This entry seeks, among 13 crystals that contain silicon, one with a minimum direct gap of 5.46 eV, within 0.20 eV. The minimum direct gap is calculated for one candidate at a time with r2SCAN in VASP. Relaxed structures served as input, obtained beforehand with PBEsol.

Each candidate's mean atomic mass, known beforehand, is given in the following table.

| candidate | structure | mean atomic mass (u) |
|---|---|---|
| LaYSi2O7 | C2 | 36.00 |
| Si2SnO6 | C222 | 30.10 |
| Ba6SiGeO10 | I-42m | 60.26 |
| Si3GeO8 | P3 | 23.74 |
| Mg2SiSnO6 | R3 | 29.14 |
| Nb4Co4SiGe3 | P-43m | 71.11 |
| Mg2Si | antifluorite | 25.56 |
| In3Si6N11 | P4bm | 33.35 |
| Si2Sn | Imm2 | 58.29 |
| Si3Sn3N8 | P-6 | 39.46 |
| Cd4SiSnO8 | I-4 | 51.74 |
| SiO2 | I-42d | 20.03 |
| SiGe5N8 | I-4 | 35.95 |

Among crystals that contain silicon, a higher mean atomic mass has mostly gone with a smaller minimum direct gap in earlier results, and the search uses this to choose.

In3Si6N11 comes first. Its minimum direct gap is 0.29 eV. Since the result falls short of the target, Si3GeO8 follows, its mean atomic mass being lower at 23.74 u. The result is 5.28 eV. That value meets the target of 5.46 eV, so this crystal is the one looked for.